### Searching crystals that contain gallium for a target band gap

We look for a band gap of 0.89 eV, within 0.10 eV, among 13 crystals that contain gallium. Each candidate is calculated in turn with PBEsol in CP2K 2026.2. Structural relaxation was done first, with r2SCAN, and the calculations here were run on the resulting structures. The table below gives the known mean atomic mass of each candidate.

| candidate | structure | mean atomic mass (u) |
|---|---|---|
| GaI3O9 | P6_3 | 45.7 |
| AlGa2In2P5 | R3m | 55.1 |
| GaIn5N6 | Amm2 | 60.7 |
| Sc2AlGaO6 | R3 | 28.3 |
| Al2GaB3Sb6 | P3m1 | 73.9 |
| Ga2O3 | R3m | 37.5 |
| Al2Ga2SiO8 | C2/m | 26.9 |
| Ga2AsP | P3m1 | 61.3 |
| Ga2TeS | Fmmm | 74.8 |
| AlGa3BiAs3 | Amm2 | 83.7 |
| GaAs | zinc blende | 72.3 |
| GaCuSe2 | I-42d | 72.8 |
| Sc2GaCu | P4/mmm | 55.8 |

Among crystals that contain gallium, a higher mean atomic mass has mostly gone with a smaller band gap in earlier results. The search uses this to pick candidates.

1. The search begins with Ga2O3, whose band gap is 1.90 eV.
2. Too high, so a higher mean atomic mass is wanted next. GaI3O9, with 45.7 u, gives 3.22 eV.
3. Against expectation, the result for GaI3O9 is further off. So more than the mean atomic mass matters, and we keep searching. Since the value lies above the target, we take GaCuSe2, whose mean atomic mass is higher at 72.8 u. Its result is 0.00 eV.
4. The linear estimate from the last two results is a mean atomic mass of about 65.3 u. The closest remaining candidate is Ga2AsP (61.3 u). It gives 0.84 eV.

This crystal is the one that was looked for, so the search stops here.